A crystal with a volume per atom of 20.2 Å³, to within 0.5 Å³, is to be found among 10 crystals that contain selenium. Each candidate is calculated in turn with r2SCAN+D3(BJ) in the unnamed plane-wave code.

Known values of the mean atomic mass for the candidates are given in the following table.

```
candidate,structure,mean atomic mass (u)
Cd4Te2SeS,Pm,102
GaAg2BSeS3,P1,59
Al3Tl3TeSe5,Cm,101
NaGaTeSe,P-6m2,75
Ga4Te3Se,P-3m1,93
H6Se4C13,P-1,21
HfTeSe,C2/m,128
MgSiSe3,R-3,58
Mo2Se3S,P3m1,77
Se2C,C222_1,57
```

For crystals that contain selenium, earlier results indicate that the mean atomic mass and the volume per atom mostly rise together. Candidates were therefore chosen on this basis.

First, NaGaTeSe is calculated, giving a volume per atom of 31.1 Å³. A crystal with a lower mean atomic mass is required, as the last value is too high. H6Se4C13, whose mean atomic mass is 21 u, yields 13.7 Å³. Since the value is too low, a candidate with a higher mean atomic mass is chosen. Se2C (57 u) gives 20.5 Å³. The target of 20.2 Å³ is matched within the tolerance by this crystal, and the search was closed after three runs.